# Selection by ionisation energy among single layers that contain sulfur

Target: an ionisation energy of 5.555 eV within 0.030 eV, among 13 single layers that contain sulfur. Each candidate is calculated in turn with PBE+D3(BJ) in Quantum ESPRESSO.

Values of band gap for the candidates, taken from earlier calculations:

```
candidate   band gap (eV)
P2S3                2.204
In3Se2S             1.711
Bi4Te3S3            0.492
Bi4Te4SeS           0.951
Sb4Se3S3            0.610
GeS2                1.443
In8Se5S3            1.739
Bi2Se2S             0.998
Bi4Te2Se3S          0.843
InSb2S4Cl           1.644
Sn3Se2S4            0.931
Bi2S2O              0.961
BiSbS2I2            1.745
```

Among single layers that contain sulfur, those with a larger band gap have mostly had a higher ionisation energy in earlier results, and the choice of candidates follows this.

Bi4Te3S3 comes first and gives 5.446 eV. To bring the value up, Sb4Se3S3 with a larger band gap (0.610 eV) is calculated next: 5.541 eV. After two runs, Sb4Se3S3 meets the target with 5.541 eV.